Selecting one of the films with (100) faces that contain vanadium by its surface energy

Among 13 films with (100) faces that contain vanadium, one was sought whose surface energy came to 2.51 J/m², to within 0.08 J/m². The candidates were calculated one by one with PBE, using VASP 6.6.1. Previous calculations supplied the mean nearest-neighbour distance of all candidates, which are set out in the following table.

| candidate | crystal structure | film | mean nearest-neighbour distance (Å) |
|---|---|---|---|
| Ti3VCN(100) | Imm2 | 6.1 Å | 2.01 |
| TiVW2N2(100) | Imm2 | 8.4 Å | 2.06 |
| ZrVSi(100) | P4/nmm | 11.1 Å | 2.59 |
| TiVSi3Ge(100) | C2 | 6.2 Å | 2.50 |
| VWO4(100) | Cmmm | 10.0 Å | 1.91 |
| LuYV2O8(100) | I-4m2 | 7.1 Å | 1.80 |
| VAlO4(100) | I-4m2 | 5.5 Å | 1.77 |
| TaV(100) | P2_1/m | 5.5 Å | 2.57 |
| NbVO5(100) | Pmn2_1 | 3.7 Å | 1.75 |
| NbVO4(100) | I-4m2 | 5.8 Å | 1.89 |
| VO2(100) | P4_2/mnm | 11.5 Å | 1.86 |
| VWC(100) | Pmn2_1 | 7.4 Å | 2.01 |
| VNi4Mo(100) | C2/m | 6.3 Å | 2.50 |

In choosing among the candidates, use was made of earlier results for films with (100) faces that contain vanadium: those with a larger mean nearest-neighbour distance had mostly shown a higher surface energy. The search began with TiVW2N2(100), which gave 1.91 J/m². This was too low, so a crystal with a larger mean nearest-neighbour distance was taken next: TiVSi3Ge(100), whose mean nearest-neighbour distance was 2.50 Å. It gave 1.75 J/m². The calculation for TiVSi3Ge(100) went against the rule of thumb and led away from the target. Evidently more than the mean nearest-neighbour distance mattered. The search went on. As the value was below the target, ZrVSi(100) was calculated next, having a larger mean nearest-neighbour distance, 2.59 Å. It gave 2.45 J/m². It was thus the crystal that had been looked for, with a result matching the target of 2.51 J/m².